You wanted to know what biaxial strain in the (0001) plane brings the in-plane stress of Mg6BiAs3 (R-3m) to -1.1 GPa, give or take 0.1 GPa. I ran PET-OMat-S calculations in UPET 0.3.1 to find out. Bear in mind that the only settings available for runs are -1.5, -0.75, +0.75 and +1.5 %.

At -0.75 %, the starting point, the result was -0.5 GPa. Because more stretching needs more tensile stress, a value that is too high tells you which side of the range to search. I therefore went to -1.5 % and got -1.0 GPa. That falls within the tolerance, so no further runs were needed.